Tuning the mean nearest-neighbour distance of SiGe4Sn3 (R3) by biaxial strain in the (0001) plane

The aim is to find the biaxial strain in the (0001) plane that gives SiGe4Sn3 (R3) a mean nearest-neighbour distance of 2.548 Å, to within 0.002 Å. Runs with r2SCAN in GPAW 26.7.0 settle the question. Runs are available only at the following settings: -1, 0, +1 and +2 %.

The first run, at 0 %, gives 2.534 Å.

The value so far is too low. Since stretching a crystal usually moves its atoms apart, the next setting to try is +1 %, and it gives 2.548 Å. That is within the tolerance of the target, so the search ends after two runs in total.